Task: find the biaxial strain in the (010) plane at which MgMnSeO (Cm) has a density of 4.57 g/cm³, give or take 0.01 g/cm³. Each run uses PBE in Quantum ESPRESSO. Bear in mind that the runs are limited to -1, 0, +1 and +2 %.

The first run is at 0 %. It gives 4.70 g/cm³. The result so far is too high. Physics gives a guide here: stretching a crystal usually lowers its density. Following it, we choose +2 % and obtain 4.57 g/cm³. That lies within the tolerance. The search is complete after two runs.